The candidates are 11 films with (110) faces. The goal is a surface energy of 0.63 J/m², within 0.08 J/m². Each candidate is calculated separately with PET-OMat-S in UPET 0.3.1. Earlier calculations provide the starting data. The table lists the mean nearest-neighbour distance for each candidate.

| candidate | crystal structure | film | mean nearest-neighbour distance (Å) |
|---|---|---|---|
| LaMgAlAu(110) | F-43m | 12.7 Å | 2.9515 |
| MnNiSb(110) | half-Heusler | 4.1 Å | 2.4413 |
| Mn(110) | fcc | 5.0 Å | 2.4886 |
| YScN2(110) | P4/mmm | 4.7 Å | 2.1865 |
| Ti2VN3(110) | I4/mmm | 8.3 Å | 2.0276 |
| CoNi3B2(110) | Fmm2 | 3.6 Å | 1.9445 |
| PbTe(110) | rock salt | 18.6 Å | 3.1177 |
| Li2GaAu(110) | F-43m | 6.5 Å | 2.6145 |
| Ta2Nb4C3(110) | C2/m | 9.2 Å | 2.1438 |
| AlPd(110) | CsCl type | 10.9 Å | 2.6115 |
| La2ZnAu(110) | P4/mmm | 5.4 Å | 3.0295 |

The choice of candidates is guided by earlier results for films with (110) faces. In these, the surface energy is mostly lower when the mean nearest-neighbour distance is larger.

1. YScN2(110) is calculated first. It gives 0.88 J/m².
2. The value is too high. MnNiSb(110) is calculated next, because its mean nearest-neighbour distance of 2.4413 Å is larger. The result is 1.18 J/m².
3. MnNiSb(110) breaks the expected tendency. Its result is further from the target than before. The mean nearest-neighbour distance is therefore not the only factor. Since the value is too high, the next crystal needs a larger mean nearest-neighbour distance. Li2GaAu(110) has a mean nearest-neighbour distance of 2.6145 Å. Its calculated value is 0.77 J/m².
4. The value exceeds the target. A crystal with a larger mean nearest-neighbour distance is chosen next: LaMgAlAu(110), at 2.9515 Å. It gives 0.70 J/m².

The target of 0.63 J/m² is met by this crystal. The search stops after four runs.